Solving for share of Si replaced by Se: the maximum gap near the Fermi level of SiO2 (rutile)

Which share of Si replaced by Se yields a maximum gap near the Fermi level of 3.5 eV (within 0.2 eV) for SiO2 (rutile)? We answer with r2SCAN calculations in the unnamed plane-wave code. Runs are possible at 0, 6.25, 12.5 and 25 %, and at no other setting.

A first run at 0 % returns 6.5 eV. The run at the extreme setting returns a value above the target. This leaves settings on one side only, and the next candidate there is 12.5 %. It yields 3.4 eV.

With this run the target 3.5 eV is met within the tolerance. The search is complete after two runs. Interpolating between the runs, exactly 3.5 eV would occur at about 12.10 %.